The aim is to find the biaxial strain in the (001) plane at which the mean nearest-neighbour distance of CoNiPt6Si8 (Cm) reaches 2.3953 Å, within 0.0010 Å. Calculations with PBE in CP2K are used to answer this. Only the settings 0, +1, +2 and +3 % were available for the runs.

Starting from 0 %, the first result is 2.3726 Å. At this point the result is too low. It is known that stretching a crystal usually moves its atoms apart. This points the search toward +1 %, where the value is 2.3801 Å. From the last two runs, a linear estimate puts the target at about +3.0 %. The closest setting available is +3 %, and there the result is 2.3956 Å. The value is close enough to the target, and the search ends after three runs.

The following table gathers every run from the preceding description, in chronological order.

```
strain (%),mean nearest-neighbour distance (Å)
0,2.3726
1,2.3801
3,2.3956
```